Which of 8 point defects in crystals that contain sulfur has a gap between filled and empty levels of 2.114 eV, within 0.060 eV? We answer this by calculating one candidate at a time with HSE06+D3 in VASP.

We begin from values obtained in earlier calculations. The distance to the site's neighbours of each candidate is shown below.

| candidate | crystal structure | defect | mean distance to neighbours (Å) |
|---|---|---|---|
| SiS2 | CdI2 type | 3.12% Se | 2.41 |
| Sb2S3 | Pnma | As-doped, cell of 40 atoms | 2.67 |
| HgS | P3_221 | 8.33% Cd | 2.49 |
| GaS | R-3m | 12.5% Al | 2.34 |
| Bi2Te2S | R-3m | Sb-doped, cell of 35 atoms | 2.98 |
| P2S7 | P-1 | Sb-doped, cell of 36 atoms | 2.49 |
| Sb2AsS2 | C2/m | In-doped, cell of 30 atoms | 2.57 |
| SnS2 | P6_3mc | 5.56% Se | 2.52 |

For point defects in crystals that contain sulfur, earlier results indicate that the gap between filled and empty levels is mostly smaller when the distance to the site's neighbours is larger. The next candidate is chosen with this in mind. The first calculation, for Sb-doped Bi2Te2S, gives 0.834 eV. Too low. The next candidate should have a smaller distance to the site's neighbours, so we take In-doped Sb2AsS2, whose distance to the site's neighbours is 2.57 Å. Result: 1.018 eV. Since we are below the target, we move to a smaller distance to the site's neighbours. SiS2 with 3.12% Se, at 2.41 Å, gives 2.139 eV. The search is complete: this is the crystal we were after, found after three runs.